# WSe2 (P6_3/mmc): setting the minimum direct gap by biaxial strain in the (0001) plane

This brief seeks the biaxial strain in the (0001) plane that brings the minimum direct gap of WSe2 (P6_3/mmc) to 1.70 eV within 0.01 eV, using PBE+D3(BJ) in the unnamed code. The available settings are limited to -1, -0.5, 0, +0.5 and +1 %.

Starting at 0 % gives 1.57 eV.

Too low, but a single run cannot show which way to go. A second run at −1 % gives 1.70 eV.

That meets the target of 1.70 eV within the tolerance, and the search stops after two runs.